**The uniaxial stress of AlN (wurtzite) as a function of strain along [0001] under uniaxial stress**

The question here: at what strain along [0001] under uniaxial stress does the uniaxial stress of AlN (wurtzite) reach −3.54 GPa, within 0.70 GPa? We answer it with r2SCAN calculations in VASP. In this set of calculations, runs are possible at -2, -1, +1 and +2 % and nowhere in between.

We start at +1 % and get 3.53 GPa.

The current value is too high. From physics, more stretching needs more tensile stress, so the search moves on to −1 %. The result is −3.39 GPa. This lands close enough to −3.54 GPa, and we stop.